Which biaxial strain in the (010) plane gives Si2GeN4 (Cc) the wanted volume per atom

To find the biaxial strain in the (010) plane at which the volume per atom of Si2GeN4 (Cc) is 10.30 Å³, within 0.01 Å³, I ran a series of calculations with PET-OMAD-S in UPET. I should add that I can only run the calculations at -1, -0.5, 0, +0.5 and +1 % and at nothing in between.

The first run, at +0.5 %, gave 10.23 Å³.

The value so far was too low, and since stretching a crystal usually gives it more volume, the next setting had to lie on the side that corrects this. I chose +1 %, which gave 10.30 Å³.

Since this lies within the tolerance, the search was complete after two runs.